# A crystal with a specified density of states near the Fermi level from among films with (001) faces that contain tungsten

Calculations with VASP at the PBEsol level were carried out candidate by candidate to find which of 13 films with (001) faces that contain tungsten has a density of states near the Fermi level of 0.64 states/eV per atom within 0.02 states/eV per atom.

Table entries below give the mean nearest-neighbour distance of each candidate as known from earlier calculations.

```
candidate      crystal structure                     film  mean nearest-neighbour distance (Å)
ReW2(001)                   Fmmm                   13.3 Å                               2.6607
WMo2Ge(001)                    –  10 Å, Ge at the surface                               2.6560
TaWMoSi6(001)                  –  10 Å, Ta at the surface                               2.5891
Ti2W7(001)                     –  14 Å, Ti at the surface                               2.7074
Ta2WSi6(001)                C222                   13.0 Å                               2.5417
AgW2(001)                   Fmmm                    6.9 Å                               2.6951
NbWSi4(001)             I4_1/amd                   16.0 Å                               2.5734
Ti2NbWO8(001)               Immm                    3.4 Å                               1.9208
TaReW(001)                     –  14 Å, Re at the surface                               2.6587
W2Ge3O10(001)                  –    7 Å, W at the surface                               1.8876
W3Si4Ge2(001)               C2/m                    4.5 Å                               2.4997
Cr2WB3(001)                    –    9 Å, W at the surface                               1.9594
WMo(001)                    Pmmm                    6.7 Å                               2.6607
```

For films with (001) faces that contain tungsten, earlier results indicate that the density of states near the Fermi level is mostly higher where the mean nearest-neighbour distance is larger. We use this to guide the choice.

1. Calculated first, Cr2WB3(001) has a density of states near the Fermi level of 0.75 states/eV per atom.
2. With the result above the target, we turned to W2Ge3O10(001), whose mean nearest-neighbour distance of 1.8876 Å is smaller, and found 0.28 states/eV per atom.
3. A linear estimate from the last two results places the target near a mean nearest-neighbour distance of 1.9426 Å. The closest remaining candidate is Ti2NbWO8(001), with 1.9208 Å. It gives 0.62 states/eV per atom.

This matches the target of 0.64 states/eV per atom within the tolerance, so this crystal is the one in question.